### Tuning the band gap of BiSbS3 (single layer) by strain along the line at right angles to a shortest lattice vector under uniaxial stress

We look for the strain along the line at right angles to a shortest lattice vector under uniaxial stress at which the band gap of BiSbS3 (single layer) reaches 0.665 eV, within 0.005 eV, using PBEsol in GPAW 26.7.0. Runs can only be done at -1.5, -0.75, 0, +0.75 and +1.5 %.

We start at 0 % and obtain 0.766 eV.

This lies above the target. A second run at -0.75 % sets the direction and gives 0.774 eV.

That step went the wrong way, so the next run is at +0.75 %, on the other side. It gives 0.719 eV.

Drawing a straight line through the last two points puts the target near +2.22 %. We run the closest available setting, +1.5 %, and get 0.668 eV.

That is close enough to the target of 0.665 eV, and the search stops here.